### How a crystal with a target formation energy is picked out from crystals that contain silicon

The task is to find which of 13 crystals that contain silicon has a formation energy of -0.8412 eV/atom, within 0.0800 eV/atom. For this, the formation energy of one candidate after another is calculated with PBEsol, using VASP. For each candidate, the volume per atom has been calculated before. The values are as follows.

```
candidate,volume per atom (Å³)
TaNiSiGe (Pm),14.31
Si9Sn (I-4m2),21.30
MgZnSiGeN4 (P1),10.99
K8SiSn3O12 (Pm),16.58
ZrSi2Ge2C (P3m1),16.31
SrMg4Si3 (P4/mmm),21.69
HfVSi2 (Pmmm),14.82
ZrSi2N4 (P2_1/m),12.38
TiVSi2 (R-3m),15.00
CrFeSiGe (P2_1),11.93
TiSi3O8 (P2/m),8.48
NiRu4Si10 (I4/m),13.89
Li2Si (R-3m),16.35
```

From earlier results it is known that, for crystals that contain silicon, the formation energy is mostly higher when the volume per atom is larger. This rule, which is limited to crystals that contain silicon, is followed here.

The calculation is first made for SrMg4Si3, giving -0.2872 eV/atom. The value is too high. The next candidate is therefore Si9Sn, whose volume per atom of 21.30 Å³ is smaller, and 0.0598 eV/atom is found for it. The result for Si9Sn has moved away from the target, against the rule of thumb. So volume per atom is not all that counts, and the search is continued. A smaller volume per atom should bring the value down, so Li2Si is chosen, with 16.35 Å³. Its result is -0.2222 eV/atom. The result lies above the target. For this reason NiRu4Si10 is taken next, as its volume per atom is smaller (13.89 Å³). A value of -0.4724 eV/atom is obtained. If a straight line is drawn through the last two results, the target is expected at a volume per atom of about 10.26 Å³. The closest candidate left is MgZnSiGeN4 (10.99 Å³), for which -0.8265 eV/atom is obtained. With this crystal the target is reached, so no further candidates need to be calculated.